There are 8 crystals of space group I-4 that contain oxygen to choose from. We look for one with a density of 6.7 g/cm³, within 0.2 g/cm³, calculating one candidate at a time with SCAN in VASP.

The following table gives the known mean atomic mass of each candidate.

| candidate | mean atomic mass (u) |
|---|---|
| ZrHf2TiO8 | 52.0 |
| Ba2WMoO8 | 56.9 |
| AlPO4 | 20.3 |
| BeSO4 | 17.5 |
| BaWMoPbO8 | 62.7 |
| BaSrZrSnO6 | 53.1 |
| WMoPb2O8 | 68.5 |
| ZrHfTiGeO8 | 43.2 |

For crystals of space group I-4 that contain oxygen, previous results link the two properties. A higher mean atomic mass usually comes with a higher density. This guides the choice.

A first calculation for AlPO4 gives a density of 2.2 g/cm³. The value lies below the target. A higher mean atomic mass is called for, and Ba2WMoO8, at 56.9 u, gives 5.7 g/cm³. A straight line through the last two results puts the target at a mean atomic mass of about 67.4 u. Among the remaining candidates, WMoPb2O8 comes nearest with 68.5 u, and it gives 7.8 g/cm³. The straight line through the previous two results points to a mean atomic mass of about 62.4 u. The nearest candidate left is BaWMoPbO8, whose mean atomic mass is 62.7 u. The result is 6.7 g/cm³. With this result the target is met within the tolerance. This crystal is the answer, and the search took four runs.